This section looks for a change in volume per atom of 0.74 %, to within 0.09 %, among 11 point defects in crystals that contain arsenic. The change in volume per atom of each candidate is computed separately with PET-OMat-S+D3(BJ) in UPET 0.3.1.

The distance to the site's neighbours of each candidate, known from earlier calculations, is listed below.

| candidate | crystal structure | defect | mean distance to neighbours (Å) |
|---|---|---|---|
| In6SbAs2P3 | P3m1 | Te-doped, cell of 36 atoms | 2.8858 |
| Al2AsP | R3m | Ga-doped, cell of 28 atoms | 2.4109 |
| K2SnAs2S6 | P-3 | 16.7% Cl | 2.8308 |
| Li4Zn4As3P | P-43m | Si-doped, cell of 24 atoms | 2.4679 |
| AlGaIn2SbAs3 | Pm | Zn-doped, cell of 32 atoms | 2.4975 |
| AlInSbAs | P3m1 | Sn-doped, cell of 36 atoms | 2.7760 |
| In5As2P3 | Imm2 | 20% Zn | 2.4361 |
| Al6SbAsP4 | Cm | Se-doped, cell of 36 atoms | 2.5311 |
| Ga6As5P | P3m1 | Zn-doped, cell of 36 atoms | 2.4184 |
| AlGa2Sb2As | Cmc2_1 | 12.5% Te | 2.7304 |
| AlGa5Sb2As4 | Cm | Ge-doped, cell of 24 atoms | 2.5474 |

Since earlier results for point defects in crystals that contain arsenic mostly pair a larger distance to the site's neighbours with a larger change in volume per atom, the candidates are chosen accordingly.

A first calculation for Sn-doped AlInSbAs gives 1.33 %. Being above the target, this calls for a smaller distance to the site's neighbours. AlGa2Sb2As with 12.5% Te, at 2.7304 Å, gives 0.69 %. This crystal meets the target of 0.74 % within the tolerance, and the search stops.